Using VASP 6.6.1 with PBEsol, we determine the strain along [0001] under uniaxial stress at which the mean nearest-neighbour distance of CoNi2Si6 (P-3m1) comes to 2.2696 Å, allowing a tolerance of 0.0020 Å. Runs are limited to -2.4, -1.2, 0, +1.2 and +2.4 %, and no intermediate settings are available.

The first run, at 0 %, gives 2.2919 Å.

So far the value is too high. It is known that stretching a crystal usually moves its atoms apart. The search therefore moves to -2.4 %, which gives 2.2696 Å. This agrees with the target of 2.2696 Å within the tolerance, and the search ends after two runs.